There are 15 crystals of space group R3m to choose from. We want one whose Young's modulus is 345 GPa, within 10 GPa, and we calculate one candidate at a time with PET-OMat-S in UPET. We start from values found in earlier calculations. The following table gives the volume per atom for each candidate.

```
candidate       volume per atom (Å³)
HfCrCN                          10.6
ZrCrSiC                         13.6
SiGe2Pb                         27.3
CoNiSi2Ge2                      14.1
LiFe3Co3Si2Ge2                  12.1
SiSnC2                          13.4
Al5NiCu                         14.5
Al5Sb2P3                        24.3
Al2In3As3P2                     25.8
CdSnTe3                         30.8
GaInBiP                         29.8
MnCo3Ni                         10.8
Co2Cu2Ag                        12.7
Hf2Ti2CN3                       10.9
V2MnCoSb2                       16.5
```

We can make use of earlier results for crystals of space group R3m. In those, the volume per atom and the Young's modulus mostly move in opposite directions, so a larger volume per atom points to a lower Young's modulus.

We start the search with SiGe2Pb and obtain 59 GPa. Too low. To bring the value up, we move to a smaller volume per atom. The next candidate is HfCrCN with 10.6 Å³, and it gives 347 GPa. We are now within the tolerance, so this is the crystal the search was meant to find.